Finding a crystal with the right minimum direct gap among crystals that contain indium

Our goal is to find, among 13 crystals that contain indium, a crystal with a minimum direct gap of 2.341 eV, to within 0.070 eV. The minimum direct gap is calculated with GLLB-SC in GPAW, one candidate at a time. The crystal structures were relaxed beforehand with r2SCAN, and these calculations start from those structures. To guide the choice we have the mean atomic mass for all candidates, as listed here.

```
candidate  structure  mean atomic mass (u)
AlInB2N4          Pm                    27
Al5InN6         P3m1                    28
AlInAsP          R3m                    62
YAlInN3         Imm2                    45
AlIn2As3       I-4m2                    80
ZnInSiN3          Cc                    42
In2CdTe4         I-4                   122
InAlN2         I-42d                    42
InAlSb2        I-42d                    96
InCl            Cmcm                    75
AlIn2Sb3        P3m1                   104
YScIn2N4          Cm                    52
In2CdSe4         I-4                    94
```

To choose the next candidate, we lean on earlier results for crystals that contain indium, which show that those with a higher mean atomic mass mostly have a smaller minimum direct gap.

We start with InAlN2, and its minimum direct gap comes out as 2.618 eV.

Too high. YAlInN3, whose mean atomic mass is 45 u, is higher in mean atomic mass and gives 2.746 eV.

YAlInN3 doesn't follow the rule of thumb, since its result lies further from the target. So there is more to it than the mean atomic mass. Since the result was too high, the next candidate needed a higher mean atomic mass. I chose AlInAsP, with 62 u, and got 2.242 eV.

If we draw a straight line through the last two points, the target sits near a mean atomic mass of 59 u. The nearest remaining candidate is YScIn2N4, at 52 u, which gives 2.366 eV.

That settles it: this is the crystal we were looking for, found after four runs.